Which of 15 crystals of space group I-42d reaches a minimum direct gap of 3.1 eV, within 0.1 eV? Each candidate is calculated in turn with LDA in GPAW 26.7.0.

The table below lists the formation energy of every candidate, taken from earlier calculations.

```
candidate  formation energy (eV/atom)
GaCuTe2                         −0.25
SiS2                            −0.74
GaAgTe2                         −0.22
MgCdSe2                         −0.89
CuPN2                           −0.45
GaAlN2                          −1.19
ZnGeP2                          −0.22
GaCuSe2                         −0.46
YGaN2                           −1.15
CdSiAs2                         −0.10
AgGaS2                          −0.58
MgCdTe2                         −0.60
LiGaSe2                         −0.89
GaAgSe2                         −0.40
MgCdS2                          −1.10
```

Earlier results for crystals of space group I-42d show that those with a higher formation energy mostly have a smaller minimum direct gap. The choice of candidate follows this rule.

First, SiS2 is calculated, giving 2.7 eV. This result is too low, so a crystal with a lower formation energy is taken next: LiGaSe2, with a formation energy of −0.89 eV/atom. It gives 2.1 eV. The rule of thumb fails for LiGaSe2, whose result moved away from the target, so more than the formation energy is at work. The search goes on. Since the result is too low, GaAlN2 is taken next, with its lower formation energy of −1.19 eV/atom. It gives 3.0 eV. This crystal matches the target, and the search ends here.